The question is at which pressure the lattice parameter a of Pb (fcc) equals 4.86 Å, to within 0.01 Å. It is answered by PET-OMAD-S calculations carried out in UPET 0.3.1. Runs are available only at the following settings: 0, 1, 2 and 4 GPa.

First run: setting 0 GPa, result 4.94 Å. Because pressure usually shortens the lattice parameters, and the value obtained so far is too high, the search moves to 1 GPa. This run gives 4.90 Å.

From a linear estimate the target lies at about 2.0 GPa. At 2 GPa, the nearest available setting, the value is 4.86 Å. This is within the tolerance, and the search ends.